Which of 12 crystals that contain tungsten reaches a mean nearest-neighbour distance of 2.5089 Å, within 0.0100 Å? Each candidate is calculated in turn with rVV10 in VASP. Already known for each candidate is the mean atomic mass, listed as follows.

\begin{tabular}{lrr}
\hline
candidate & structure & mean atomic mass (u) \\
\hline
NbW & CsCl type & 138 \\
WMoSe2S2 & P3m1 & 84 \\
WMoTe4 & P-6m2 & 132 \\
WSeS & P-6m2 & 98 \\
Ti3WTe8 & P-6m2 & 112 \\
WBrN & P-6m2 & 93 \\
NbWTe2S2 & P3m1 & 99 \\
W2Te3Se & P3m1 & 138 \\
W2Te3Se & Cm & 138 \\
ReW2 & Fmmm & 185 \\
WMoSe4 & P-6m2 & 99 \\
WMoS4 & P-6m2 & 68 \\
\hline
\end{tabular}

In crystals that contain tungsten, as earlier results show, the mean nearest-neighbour distance mostly rises with the mean atomic mass, being larger where the mean atomic mass is higher, and the choice follows this.

The search starts with NbW, which gives 2.8264 Å.

Too high. Moving to a lower mean atomic mass, the next candidate is WMoSe2S2 (84 u), which gives 2.5091 Å.

The crystal sought is thus found, its value meeting the target of 2.5089 Å within the tolerance.